A series of PBE calculations with Quantum ESPRESSO 7.5 was used to identify the share of Si replaced by Ge at which the maximum zone-centre vibration frequency of SiC (zinc blende) comes to 760.95 cm⁻¹, within 4.00 cm⁻¹. Calculations are available only at the following settings: 0, 25, 50, 75 and 100 %.

The first setting, 50 %, gives a value of 778.70 cm⁻¹. This lies above the target. A second run at 25 %, needed to determine the direction of change, yields 791.83 cm⁻¹. A straight line through the last two runs reaches the target at about 84 %. The nearest available setting, 75 %, gives 761.44 cm⁻¹. With 761.44 cm⁻¹ at 75 %, the target of 760.95 cm⁻¹ is reached after three runs.